**Target lattice parameter c of IrO2 (rutile) and the corresponding pressure**

At what pressure does IrO2 (rutile) have a lattice parameter c of 3.1519 Å, within 0.0007 Å? This is determined by calculation, using PBEsol in VASP. The settings that can be calculated are 0, 2, 4 and 8 GPa. Values in between cannot be run.

The first run, at 0 GPa, gives 3.1646 Å. With the current result too high, the search moves to 4 GPa, because pressure usually shortens the lattice parameters. The new value is 3.1578 Å. On a linear estimate the target lies at roughly 7.5 GPa, so the next run was at 8 GPa. It gives 3.1515 Å. That is close enough to the target, and the search stops at this point.